The task was to identify which of 14 niobium-doped crystals that contain oxygen has a substitution energy of 1.974 eV within 0.200 eV. The substitution energy was computed successively for individual candidates with MACE-MPA-0 in MACE.

As a starting point, the table below lists the change in volume per atom of each candidate as obtained in earlier calculations.

| candidate | crystal structure | defect | change in volume (%) |
|---|---|---|---|
| LuTaO4 | P2/c | Nb-doped, cell of 24 atoms | 0.130 |
| Zr3HfO8 | P-4m2 | Nb-doped, cell of 48 atoms | −0.511 |
| ZrO2 | Pca2_1 | Nb-doped, cell of 24 atoms | −1.610 |
| HfO2 | P4_2/nmc | Nb-doped, cell of 24 atoms | −0.448 |
| TiO2 | I4_1/amd | Nb-doped, cell of 30 atoms | 2.249 |
| KTaO3 | cubic perovskite | Nb-doped, cell of 40 atoms | 0.228 |
| TiSiO4 | P2 | Nb-doped, cell of 36 atoms | 2.337 |
| Ir3RuO8 | Cmmm | Nb-doped, cell of 24 atoms | 1.439 |
| SrTiO3 | cubic perovskite | Nb-doped, cell of 35 atoms | 1.791 |
| Zr2HfSnS2O6 | Fmm2 | Nb-doped, cell of 24 atoms | −1.191 |
| Hf3SiO8 | Immm | Nb-doped, cell of 48 atoms | 2.641 |
| Sr3Sn2O7 | Cmcm | Nb-doped, cell of 24 atoms | 0.268 |
| HfTiO4 | Pmma | Nb-doped, cell of 24 atoms | 2.118 |
| HfTiPb2O6 | Amm2 | Nb-doped, cell of 40 atoms | −0.722 |

Earlier results for niobium-doped crystals that contain oxygen show that those with a larger change in volume per atom mostly have a lower substitution energy. This trend was used to guide the choice among the candidates. The first candidate, Nb-doped Zr2HfSnS2O6, gives a substitution energy of 2.383 eV. With the value above the target, the search moved to Nb-doped Zr3HfO8, a crystal with a larger change in volume per atom (−0.511 %), which gives 2.053 eV. This crystal thus satisfies the target of 1.974 eV within the tolerance and is the one sought.